Among 11 films with (111) faces, which has a net spin moment per atom of 0.91 μB? We accept a deviation of 0.07 μB. The net spin moment per atom comes from LDA calculations in SIESTA, one candidate at a time. The geometries come from an earlier relaxation with PBE. The table below shows the density of states near the Fermi level of each candidate, as found in earlier calculations.

| candidate | crystal structure | film | DOS within 0.2 eV of the Fermi level (states/eV per atom) |
|---|---|---|---|
| FeNi3(111) | Cu3Au type | 4.1 Å | 1.268 |
| Ni3Pt(111) | Cu3Au type | 6.3 Å | 1.997 |
| NiPt3(111) | Cu3Au type | 9.0 Å | 1.818 |
| GaFe3(111) | – | 8 Å, Fe at the surface | 0.971 |
| Ni(111) | fcc | 12.2 Å | 1.888 |
| Mn3Ga2Fe3(111) | – | 8 Å, Mn at the surface | 1.284 |
| Ga2Fe3Pt3(111) | – | 8 Å, Pt at the surface | 0.778 |
| Fe(111) | bcc | 6.5 Å | 1.203 |
| VAg3(111) | Cu3Au type | 4.8 Å | 1.207 |
| Ga2Fe3Ni3(111) | – | 8 Å, Ni at the surface | 0.861 |
| Ta9Fe2(111) | – | 10 Å, Fe at the surface | 1.436 |

Earlier results for films with (111) faces link the two properties: a higher density of states near the Fermi level usually means a smaller net spin moment per atom. We use this to choose.

1. The first candidate is Ta9Fe2(111). Its net spin moment per atom comes out as 0.19 μB.
2. The value is too low. Next comes GaFe3(111), whose density of states near the Fermi level is lower, at 0.971 states/eV per atom. It gives 1.77 μB.
3. The last two results, joined by a straight line, point to a density of states near the Fermi level of about 1.224 states/eV per atom. Nearest among the remaining crystals is VAg3(111), with 1.207 states/eV per atom. Its result is 0.87 μB.

This crystal fits. No further candidate is needed.